Among 12 cadmium-doped crystals, which one has a change in volume per atom of 0.476 %, within 0.060 %? I find out with r2SCAN+rVV10 calculations in the unnamed code, one crystal at a time.

From earlier calculations I already know the distance to the site's neighbours of every candidate:

\begin{tabular}{lrrr}
\hline
candidate & crystal structure & defect & mean distance to neighbours (Å) \\
\hline
LiCl & Immm & Cd-doped, +1.5\% biaxial strain in the (110) plane, cell of 54 atoms & 2.7882 \\
Si & diamond & Cd-doped, cell of 54 atoms & 2.5122 \\
ZnO & zinc blende & Cd-doped, cell of 32 atoms & 2.1634 \\
MgSe & zinc blende & Cd-doped, cell of 54 atoms & 2.6397 \\
CaAl2 & cubic Laves & Cd-doped, cell of 48 atoms & 2.8606 \\
InAlN2 & P3m1 & Cd-doped, +1.5\% biaxial strain in the (0001) plane, cell of 36 atoms & 2.2024 \\
Mg2GeO4 & spinel & Cd-doped, cell of 56 atoms & 2.2205 \\
Zn2GaNO2 & Cmc2\_1 & Cd-doped, cell of 36 atoms & 2.1567 \\
YScGaN3 & P3m1 & Cd-doped, cell of 24 atoms & 2.3585 \\
Ge & P6\_3/mmc & Cd-doped, cell of 72 atoms & 2.5417 \\
AlGa2In3N6 & P3m1 & Cd-doped, cell of 36 atoms & 2.2342 \\
Mg3Zn2O5 & I4/mmm & Cd-doped, cell of 50 atoms & 2.2408 \\
\hline
\end{tabular}

In earlier results for cadmium-doped crystals, the distance to the site's neighbours and the change in volume per atom mostly move in opposite directions: a larger distance to the site's neighbours usually means a smaller change in volume per atom. I let this guide the search.

Starting with Cd-doped Mg3Zn2O5, I find 1.714 %. This is too high, so I take a crystal with a larger distance to the site's neighbours next: Cd-doped LiCl, whose distance to the site's neighbours is 2.7882 Å. It gives 1.585 %. I need a lower value, so I go to a crystal with a larger distance to the site's neighbours. For Cd-doped CaAl2, with 2.8606 Å, I get 0.480 %. This is the crystal I was looking for, so the search ends after three runs.